## Screening crystals of three elements for a crystal with a given density

Among 11 crystals of three elements, we look for one with a density of 7.060 g/cm³, to within 0.100 g/cm³. Calculations use rev-vdW-DF2 in VASP 6.6.1, one candidate per run. The table below gives the known mean atomic mass of every candidate.

| candidate | structure | mean atomic mass (u) |
|---|---|---|
| B3SbN4 | P-6m2 | 26.28 |
| NiBrCl | R3m | 58.02 |
| MnSeO4 | Cmcm | 32.98 |
| ZnCdO2 | Pmmm | 52.45 |
| Ge5Sn3Se8 | Cm | 84.44 |
| Hf2NbTe6 | P-31c | 135.05 |
| Zr2VSe6 | P-3m1 | 78.58 |
| BiSeCl | P6_3mc | 107.80 |
| LaScO3 | P2/m | 46.37 |
| CdPbSe2 | P4mm | 119.39 |
| In5BiSe9 | Cm | 99.59 |

Earlier results for crystals of three elements point to a trend. A higher mean atomic mass mostly comes with a higher density, so we pick candidates accordingly.

1. We start with NiBrCl. Its density comes out as 4.514 g/cm³.
2. The result is below the target, which points to a crystal with a higher mean atomic mass. For Hf2NbTe6, with a mean atomic mass of 135.05 u, the value obtained is 7.918 g/cm³.
3. From the last two results, a linear estimate places the target at a mean atomic mass of about 115.63 u. Among the candidates left, CdPbSe2 with 119.39 u is nearest. It gives 7.144 g/cm³.

This is the crystal we were looking for, so the search ends here.